Question: at which biaxial strain in the (001) plane does the in-plane stress of Pt (fcc) reach 2.937 GPa, within 0.700 GPa? We answer this with PBE calculations in Quantum ESPRESSO. Runs are only possible at -3, -1.5, +1.5 and +3 %.

Starting point: −3 %. This gives −8.757 GPa. The last result is too low. The relevant physics is that more stretching needs more tensile stress. +1.5 % lies on the side this suggests. Its result is 2.583 GPa. That is close enough to 2.937 GPa. We stop after two runs.